Among 12 crystals of two elements, one with a mean nearest-neighbour distance of 2.315 Å, within 0.030 Å, is sought. Calculations use r2SCAN+rVV10 in the unnamed plane-wave code, one candidate per run.

Each candidate's mean atomic mass is available in advance, as listed:

```
candidate,structure,mean atomic mass (u)
HfO2,P2_1/c,70.16
Al3Co,P6_3/mmc,34.97
As2Se3,C2/m,77.35
PdSi2,fluorite,54.20
NiSi,P2_13,43.39
GaP,P6_3/mmc,50.35
BaI2,R-3m,130.38
TiC,rock salt,29.94
FeCo3,Cu3Au type,58.16
GaSe,P6_3mc,74.35
TlF,rock salt,111.69
Si7C9,Pmm2,19.04
```

For crystals of two elements, earlier results show that those with a higher mean atomic mass mostly have a larger mean nearest-neighbour distance. The next candidate is chosen on this basis.

The first candidate is BaI2, with a mean nearest-neighbour distance of 3.454 Å. Since the value exceeds the target, NiSi is chosen next for its lower mean atomic mass of 43.39 u. Result: 2.330 Å. This crystal is the one sought. The search is complete.